Using vdW-DF-cx in VASP, the band gap is calculated candidate by candidate until one of the 12 crystals that contain gallium comes within 0.100 eV of 2.701 eV. Before these calculations, the crystal structures had been relaxed with PBEsol. For each candidate, the table gives the mean atomic mass, which is known beforehand.

```json
[
  {"candidate": "RbGaH4", "structure": "I-4m2", "mean atomic mass (u)": 26.54},
  {"candidate": "Sc2GaN3", "structure": "Immm", "mean atomic mass (u)": 33.61},
  {"candidate": "Ga3SbAsP", "structure": "Cm", "mean atomic mass (u)": 72.80},
  {"candidate": "ZrGa3", "structure": "I4/mmm", "mean atomic mass (u)": 75.10},
  {"candidate": "GaAlSb2", "structure": "P3m1", "mean atomic mass (u)": 85.06},
  {"candidate": "GaIn3AsP3", "structure": "Amm2", "mean atomic mass (u)": 72.75},
  {"candidate": "GaAlSb2", "structure": "P-4m2", "mean atomic mass (u)": 85.06},
  {"candidate": "TaGaO4", "structure": "I-4m2", "mean atomic mass (u)": 52.44},
  {"candidate": "Ga3SbAs2", "structure": "P3m1", "mean atomic mass (u)": 80.13},
  {"candidate": "LuGaO3", "structure": "C2/m", "mean atomic mass (u)": 58.54},
  {"candidate": "Ga2O3", "structure": "R-3c", "mean atomic mass (u)": 37.49},
  {"candidate": "GaInBi2", "structure": "P-4m2", "mean atomic mass (u)": 150.63}
]
```

Guided by earlier results for crystals that contain gallium, the search assumes that a higher mean atomic mass mostly means a smaller band gap. A first calculation for ZrGa3 yields a band gap of 0.000 eV. With the result too low, RbGaH4 follows, having a lower mean atomic mass of 26.54 u. It gives 3.869 eV. By a linear estimate from the last two results, the target corresponds to a mean atomic mass of about 41.20 u. Among those left, Ga2O3 is nearest with 37.49 u. It gives 2.766 eV. That makes it the crystal sought, and the search stops after three runs.